For MnFe2Co4Ni5 (Pmmm), the strain along [001] under uniaxial stress is to be found at which the density comes to 9.08 g/cm³ ± 0.01 g/cm³. Each setting is calculated with PBEsol in the unnamed plane-wave code. Calculations are available only at the following settings: 0, +1.2, +2.4 and +3.6 %.

A first calculation at 0 % returns 9.12 g/cm³. The value so far is too high. Since stretching a crystal usually lowers its density, the next run moves to +1.2 %, which gives 9.08 g/cm³. This value satisfies the tolerance, so the protocol stops at this point.